CaSe (rock salt): setting the mean nearest-neighbour distance by adjusting the pressure

The aim was a mean nearest-neighbour distance of 2.9330 Å for CaSe (rock salt), within 0.0030 Å, by adjusting the pressure. All runs were MS2 calculations in GPAW. Bear in mind that the only settings available for runs are 0, 1, 2 and 4 GPa.

At 0 GPa, the starting point, the result was 2.9687 Å. So far the value had come out too high. As pressure usually brings the atoms closer together, the sensible next step was 2 GPa, and that run gave 2.9335 Å. That falls within the tolerance, so no further runs were needed.